# Screening crystals of space group Pm for a target band gap

This entry records a search among 11 crystals of space group Pm for one with a band gap of 1.0 eV, within 0.1 eV. Candidates are calculated one after another with r2SCAN, using GPAW. All structures used here had previously been relaxed with PBEsol.

The candidates are listed below with their mean atomic mass, which is already known.

| candidate | mean atomic mass (u) |
|---|---|
| AlGaIn2Sb2As2 | 90.0 |
| GaAl3N4 | 25.8 |
| Al2Ga2SbP3 | 51.0 |
| MgCd3Te2Se2 | 96.8 |
| Ni7PtSi6Ge2 | 57.5 |
| ScZn2GaIn2O8 | 43.1 |
| Si5Ge | 35.5 |
| CuSnBi2 | 150.1 |
| Ga2In2As3P | 78.1 |
| Na2TaNbO6 | 41.6 |
| TaNbO5 | 50.6 |

Earlier results for crystals of space group Pm show that those with a higher mean atomic mass mostly have a smaller band gap, which guides the choice of candidate. Starting with Ni7PtSi6Ge2, the result is 0.0 eV. The value is below the target. The next candidate has a lower mean atomic mass: GaAl3N4, at 25.8 u, which gives 4.2 eV. The last two results, joined by a straight line, reach the target at a mean atomic mass of approximately 50.0 u. The next candidate is therefore TaNbO5 (50.6 u), giving 2.2 eV. Too high, so Al2Ga2SbP3 is chosen next for its higher mean atomic mass of 51.0 u. Its result is 0.9 eV. That matches the target of 1.0 eV, and the search stops after four runs.